# Screening of tin-doped crystals for substitution energy

The search seeks, among 11 tin-doped crystals, one with a substitution energy of 6.5 eV to within 0.1 eV, calculating each candidate in turn with PBEsol in the unnamed plane-wave code. Earlier calculations provide the change in volume per atom for every candidate, as shown below.

```
candidate	crystal structure	defect	change in volume (%)
AgPt3	Cu3Au type	Sn-doped, cell of 32 atoms	0.6
LaGa2PtIr	Cmme	Sn-doped, cell of 30 atoms	1.4
In4BSb3As2	R3m	Sn-doped, cell of 30 atoms	0.6
In4SbAsP2	Cm	Sn-doped, cell of 32 atoms	-0.1
Zr2Ti3N5	R-3m	Sn-doped, cell of 40 atoms	1.8
SiGe9	I-4	Sn-doped, cell of 40 atoms	1.5
Al2Ga4As5N	Pm	Sn-doped, cell of 24 atoms	2.4
Al7Si	P4/mmm	Sn-doped, cell of 64 atoms	1.3
In6SbP5	Cm	Sn-doped, cell of 36 atoms	1.6
Al3CoNi2	P-3m1	Sn-doped, cell of 36 atoms	1.8
RuP3	P-1	Sn-doped, cell of 48 atoms	1.6
```

Candidates are selected according to a trend among tin-doped crystals: earlier results show that a larger change in volume per atom mostly goes with a higher substitution energy. The first calculation, of Sn-doped AgPt3, yields -1.5 eV. Too low, so the search turns to a larger change in volume per atom, choosing Sn-doped Zr2Ti3N5 (1.8 %), which gives 6.5 eV. This meets the target of 6.5 eV within the tolerance, so the crystal is the one looked for.